Among 13 crystals that contain antimony, the workflow seeks one with a maximum atomic spin moment within 0.100 μB of 4.037 μB, calculating the maximum atomic spin moment with PBEsol in SIESTA for one candidate at a time. Before these calculations, each structure was relaxed with PBE.

From earlier calculations, the candidates have the following values of density of states near the Fermi level:

| candidate | DOS within 0.2 eV of the Fermi level (states/eV per atom) |
|---|---|
| Mn2PbSb (P-6m2) | 0.5 |
| Mn2Sb (P-62m) | 1.0 |
| Mn3Ni3SbP2 (P-6) | 0.8 |
| MnPtSb (half-Heusler) | 0.3 |
| MgCoAgSb (Pmn2_1) | 0.6 |
| Mn3Pt3SbP2 (P-6) | 0.4 |
| MnSb (NiAs type) | 0.9 |
| MnNiSb (half-Heusler) | 0.3 |
| NbMnSb2 (P-3m1) | 0.6 |
| FeSb (NiAs type) | 1.1 |
| CrSb (NiAs type) | 0.5 |
| Mn2SbAsO6 (R3m) | 0.1 |
| BaMnSb2 (I4/mmm) | 0.7 |

Within crystals that contain antimony, candidates with a higher density of states near the Fermi level have mostly shown a smaller maximum atomic spin moment in earlier results, which directs the selection. First, Mn2PbSb is calculated. Its maximum atomic spin moment is 3.494 μB. This is too low, so the next candidate has a lower density of states near the Fermi level: Mn3Pt3SbP2, with 0.4 states/eV per atom. It gives 3.794 μB. Since the value is too low, the next candidate is MnPtSb, whose density of states near the Fermi level is lower (0.3 states/eV per atom). Result: 4.093 μB. With this crystal the target 4.037 μB is met, and the search ends after three runs.